### Search for a specific density of states near the Fermi level among crystals that contain rhodium

The aim was to find, among 10 crystals that contain rhodium, a crystal whose density of states near the Fermi level is 0.35 states/eV per atom to within 0.03 states/eV per atom. Each candidate was calculated separately using PBEsol in the unnamed code. Each candidate's mean atomic mass, which was available beforehand, is given below.

| candidate | structure | mean atomic mass (u) |
|---|---|---|
| CuRh | P3m1 | 83 |
| CuRhMo2 | P4mm | 90 |
| NbRh | NiAs type | 98 |
| LiAl2Rh | Heusler | 41 |
| Ta2Al5Rh | P4/mmm | 75 |
| Al4CoNi2Rh | Pmmm | 48 |
| Ni3Ag4Rh | R3m | 89 |
| Sr2RhO4 | I4/mmm | 49 |
| Ag5RhMo2 | Amm2 | 104 |
| PtRhIr2 | P4/mmm | 171 |

Earlier results for crystals that contain rhodium show that those with a higher mean atomic mass mostly also have a higher density of states near the Fermi level, and this is used to guide the choice of candidates.

Starting with CuRhMo2, the result is 1.20 states/eV per atom.

The value is too high. Moving to a lower mean atomic mass, the next candidate was LiAl2Rh, with 41 u, and it gave 0.37 states/eV per atom.

The result agrees with 0.35 states/eV per atom, which identifies this crystal as the one sought.